## Finding the pressure that gives TaMoC2 (R-3m) a chosen volume per atom

The volume per atom of TaMoC2 (R-3m) is to be brought to 10.56 Å³, within 0.01 Å³, by a suitable choice of pressure. The calculations use PBE in VASP. Calculations can be run only at the settings 0, 3, 6 and 9 GPa, so the answer has to be taken from among these values.

A first run is made at 0 GPa. It gives 10.84 Å³. It is known that pressure lowers the volume per atom. As the value obtained so far is too high, the search moves to 6 GPa, and the result there is 10.65 Å³. A straight line through the last two runs reaches the target at about 8.8 GPa. The nearest available setting is 9 GPa, which gives 10.56 Å³. This is within the tolerance of the target, so the search ends after three runs.